## Screening crystals of space group P-4m2 for a specified elastic constant C12

Using r2SCAN in VASP, we calculate the elastic constant C12 of 11 crystals of space group P-4m2 one after the other until one reaches 31.0 GPa within 0.5 GPa. The table below lists the formation energy for every candidate, taken from earlier calculations.

\begin{tabular}{lr}
\hline
candidate & formation energy (eV/atom) \\
\hline
SiGe2Sn & 0.073 \\
SiPb3 & 0.331 \\
In3AuSb2Te2 & -0.266 \\
AlGaIn2Sb4 & -0.229 \\
SiSn3 & 0.112 \\
HgCdSe2 & -0.492 \\
GaBP2 & -0.272 \\
TlCuSe2 & -0.299 \\
Al3CuAs2Te2 & -0.514 \\
In3AgP2Te2 & -0.346 \\
In2BiSb & -0.157 \\
\hline
\end{tabular}

The choice of the next candidate follows a trend seen in earlier results for crystals of space group P-4m2: a higher formation energy mostly comes with a lower elastic constant C12.

1. For SiGe2Sn, our first candidate, the calculation yields 20.3 GPa.
2. This result is too low, so we turn to a crystal with a lower formation energy: HgCdSe2, whose formation energy is -0.492 eV/atom. It gives 32.2 GPa.
3. Too high a value calls for a higher formation energy. With -0.299 eV/atom, TlCuSe2 fits, and its calculation yields 30.9 GPa.

This is the crystal the search looks for, and the search ends after three runs.